Search over biaxial strain in the (001) plane for a chosen in-plane stress of Si4SnC5 (Imm2)

An in-plane stress of 3.3 GPa, within 0.3 GPa, is targeted for Si4SnC5 (Imm2) by varying the biaxial strain in the (001) plane. All runs were made in tblite with GFN1-xTB. The available settings are limited to -1, -0.5, +0.5 and +1 %.

Starting at +0.5 %, the result is 1.6 GPa. The value so far is too low. Since more stretching needs more tensile stress, the next run uses +1 %, which gives 3.2 GPa. The target of 3.3 GPa is thus met within tolerance, and the search stops here.